The task is to find a crystal with a minimum direct gap of 3.9 eV, within 0.1 eV, among 9 crystals that contain gallium. Calculations run one by one with LDA in GPAW. The input structures had been relaxed with r2SCAN first. The table lists the mean atomic mass of all candidates, known beforehand.

| candidate | mean atomic mass (u) |
|---|---|
| Ga2Se2S (Cm) | 65.89 |
| AlGaInP3 (P6_3mc) | 50.74 |
| ScGaO3 (R3m) | 32.54 |
| AlGaIn3As3P2 (Cm) | 72.79 |
| GaAlSb2 (P3m1) | 85.06 |
| GaInF6 (R-3) | 37.32 |
| GaAlP2 (Cm) | 39.66 |
| YGaO3 (Pnma) | 41.33 |
| Ga4Cl7 (R-3m) | 47.91 |

The search relies on earlier results for crystals that contain gallium. In these, the minimum direct gap is mostly smaller where the mean atomic mass is higher.

The search starts with Ga4Cl7, which gives 2.9 eV. The value is too low, so the search moves to a lower mean atomic mass. GaInF6 has 37.32 u, and its result is 4.4 eV. Linear estimate: mean atomic mass about 40.85 u. Closest left: YGaO3, at 41.33 u. Value: 3.9 eV. This is the crystal the search was for. The search ends.